The aim was to find the biaxial strain in the (001) plane at which the density of CoNi3Si8 (P4/mmm) reached 4.74 g/cm³, within 0.01 g/cm³. Calculations with PBE in VASP 6.6.1 were used to answer this. The set of settings at which runs could be made was restricted to -1, 0, +1 and +2 %.

At 0 %, the first run gave 4.82 g/cm³. The current value was too high, and stretching a crystal usually lowers its density. Accordingly, +1 % was chosen as the next setting. Its run gave 4.78 g/cm³. From the last two runs, a linear estimate placed the target near +2.0 %. The nearest available setting, +2 %, gave 4.74 g/cm³. This was within the tolerance of the target, and the search ended after three runs.